# Adjustment of biaxial strain in the (100) plane to reach the required mean nearest-neighbour distance of Nb3V3S8 (Pm)

This memo records a search for the biaxial strain in the (100) plane at which Nb3V3S8 (Pm) has a mean nearest-neighbour distance of 2.385 Å, within 0.001 Å, using PBEsol in GPAW. Only the settings -1.2, 0, +1.2 and +2.4 % can be run.

A first calculation at 0 % returns 2.379 Å. The current value is too low. Since stretching a crystal usually moves its atoms apart, the next run uses +2.4 %. It gives 2.388 Å. Drawing a straight line through the last two points puts the target near +1.6 %. The run at +1.2 %, the closest available setting, gives 2.385 Å. The result meets the target of 2.385 Å within tolerance. The search ends after three runs.

The table below lists every run described above, in order of execution.

```
strain (%)  mean nearest-neighbour distance (Å)
0                                         2.379
2.4                                       2.388
1.2                                       2.385
```